Target: a volume per atom of 10.411 Å³ for ZnAl4CdO8 (F-43m), within 0.009 Å³, reached by adjusting the strain along [110] under uniaxial stress. Method: PBE, in VASP 6.6.1. Calculations are available only at the following settings: 0, +1.5, +3 and +4.5 %.

The first run, at 0 %, gives 10.348 Å³. The present result is too low, and stretching a crystal usually gives it more volume. This points to +3 % as the next setting. There the value comes out at 10.467 Å³. A linear estimate from the last two points puts the target near +1.6 %, so the run is made at +1.5 %, the closest setting available, and gives 10.408 Å³. With this the target of 10.411 Å³ is met within the tolerance, and the search is complete.